Searching among crystals of space group P2/m for a given transverse speed of sound

Which of 13 crystals of space group P2/m has a transverse speed of sound of 2.89 km/s, within 0.10 km/s? The transverse speed of sound is calculated for one candidate at a time with PET-MAD-S 1.6 in UPET. The table below gives the mean atomic mass of every candidate, which is known in advance.

| candidate | mean atomic mass (u) |
|---|---|
| Ta2NbWSe8 | 105.87 |
| TaW2MoSi8 | 72.44 |
| ScNbMo2 | 82.44 |
| Ta2Mo2CN | 96.64 |
| Zr2TiMoN4 | 47.79 |
| NbW2MoSi8 | 65.10 |
| Ti4Si3Ge | 43.54 |
| TiTaMo2 | 105.18 |
| ReW3 | 184.43 |
| VW2MoSi8 | 61.60 |
| ZrHfRu2N4 | 65.99 |
| AgAuPt2 | 173.75 |
| Ti8CN3 | 36.41 |

The choice is guided by a trend seen in earlier results for crystals of space group P2/m: those with a higher mean atomic mass mostly show a lower transverse speed of sound.

The search starts with Ta2Mo2CN, whose transverse speed of sound comes out as 2.58 km/s. The value falls short of the target. Next is ScNbMo2, which has a lower mean atomic mass (82.44 u), and it gives 2.84 km/s. This crystal is the one that was looked for, so the search ends after two runs.